To find which of 14 crystals of two elements reaches a minimum direct gap of 1.04 eV within 0.20 eV, we ran PBE+D3(BJ) calculations in ABINIT, one candidate at a time.

Values of formation energy for all candidates were available from earlier calculations:

\begin{tabular}{lrr}
\hline
candidate & structure & formation energy (eV/atom) \\
\hline
InSe & R3m & -0.4801 \\
CuI & P3m1 & -0.2854 \\
MgI2 & CdI2 type & -1.3873 \\
SiC & zinc blende & -0.3195 \\
SiS2 & CdI2 type & -0.7212 \\
InS & P-6m2 & -0.5886 \\
SiSe2 & Ibam & -0.3853 \\
CuI & zinc blende & -0.2698 \\
SiSe2 & CdI2 type & -0.3619 \\
Bi2Te3 & R-3m & -0.2335 \\
SiC7 & P-43m & 0.4061 \\
RbF & CsCl type & -2.6587 \\
MgBr2 & CdI2 type & -1.7424 \\
MgF2 & rutile & -3.5553 \\
\hline
\end{tabular}

We used a trend from earlier results for crystals of two elements: those with a higher formation energy mostly have a smaller minimum direct gap. First calculated was SiSe2 (Ibam), with a minimum direct gap of 1.74 eV. The value was above the target. We moved to a higher formation energy and took Bi2Te3 (-0.2335 eV/atom), which gave 0.24 eV. The value was below the target. We moved to a lower formation energy and took SiC (-0.3195 eV/atom), which gave 4.56 eV. Since the result was too high, we chose CuI (zinc blende), with a higher formation energy (-0.2698 eV/atom). Its result was 1.16 eV. The result was within the tolerance, and the search ended with this crystal.